Tuning the density of TaNbAl4Ni2 (Cm) by biaxial strain in the (001) plane

The density of TaNbAl4Ni2 (Cm) is to reach 6.91 g/cm³, within 0.01 g/cm³, by choice of the biaxial strain in the (001) plane. Runs use PET-OMat-S in UPET. No settings other than 0, +0.75, +1.5 and +2.25 % are available for runs.

The search starts at 0 %, with a result of 7.01 g/cm³. So far the result is too high, and because stretching a crystal usually lowers its density, the search moves to +0.75 %: 6.98 g/cm³.

Taking the last two runs as a straight line, the target falls at about +2.50 %. The closest setting available, +2.25 %, yields 6.91 g/cm³. The target is met at +2.25 % with 6.91 g/cm³, after three runs.

Each run described above appears in the following table, in chronological order.

```
strain (%)	density (g/cm³)
0	7.01
0.75	6.98
2.25	6.91
```